The aim is to find, among 8 crystals that contain nitrogen, a crystal with an effective electron mass of 0.25 mₑ, allowing 0.01 mₑ. Calculations with PBEsol in VASP are done for one candidate after another. For each candidate, the table below lists the minimum direct gap obtained in earlier calculations.

```
candidate              minimum direct gap (eV)
AlB5N6 (R3)                              5.417
Na2LiN3O6 (Imm2)                         2.259
Sc3Ga2InN6 (Cm)                          1.389
SiGePbN4 (I2_12_12_1)                    0.611
ZnGeN2 (R-3m)                            1.023
Al4PN3 (Pm)                              0.468
ScGa3N4 (Pm)                             2.245
ScGaIn2N4 (Pm)                           0.967
```

The choice of candidates is guided by earlier results for crystals that contain nitrogen, in which a larger minimum direct gap usually came with a larger effective electron mass.

The first candidate is AlB5N6, and its effective electron mass comes out as 0.45 mₑ. Since the value is too high, we move to a crystal with a smaller minimum direct gap, namely Na2LiN3O6 at 2.259 eV. Its result is 4.06 mₑ. The result for Na2LiN3O6 moved away from the target, against the rule of thumb, so the minimum direct gap is evidently not all that matters. The search continues. As the value is too high, the next candidate should have a smaller minimum direct gap. For Al4PN3, with 0.468 eV, the calculation gives 0.25 mₑ. Since this result falls within the tolerance, this is the crystal that was sought, found after three runs.